**Search over share of Si replaced by Al for the target density of states near the Fermi level of Co2NiPtSi4 (Pm)**

The goal is the share of Si replaced by Al that brings the density of states near the Fermi level of Co2NiPtSi4 (Pm) to 0.283 states/eV per atom, with a tolerance of 0.007 states/eV per atom. The runs use PBEsol in VASP 6.6.1. Our setup supports runs at 0, 6.25, 12.5 and 25 % only.

A first run at 12.5 % returns 0.347 states/eV per atom. To find the direction after a result above the target, we run at 6.25 % and obtain 0.303 states/eV per atom. Since the last step did not go far enough, the next run lies beyond it, at 0 %, and gives 0.282 states/eV per atom. That is within the tolerance, which ends the search after three runs.